Finding the strain along [100] under uniaxial stress that gives Sn2AsBr (Amm2) a target mean nearest-neighbour distance

At which strain along [100] under uniaxial stress does the mean nearest-neighbour distance of Sn2AsBr (Amm2) reach 2.8434 Å, within 0.0005 Å? We answer this with rev-vdW-DF2 calculations in VASP. Keep in mind that runs are possible only at -3, -1.5, 0, +1.5 and +3 %.

At 0 %, the starting point, the result is 2.8463 Å.

At this point the value is too high. Recall that stretching a crystal usually moves its atoms apart. Following this, we move to -3 %, which gives 2.8421 Å.

Drawing a straight line through the last two points, we expect the target at about -2.1 %. At -1.5 %, the nearest setting we can use, the result is 2.8437 Å.

With this, we are within the tolerance of the target, and no further runs are needed.

Here are the runs from this section once more, in the order in which they were done.

| strain (%) | mean nearest-neighbour distance (Å) |
|---|---|
| 0 | 2.8463 |
| -3 | 2.8421 |
| -1.5 | 2.8437 |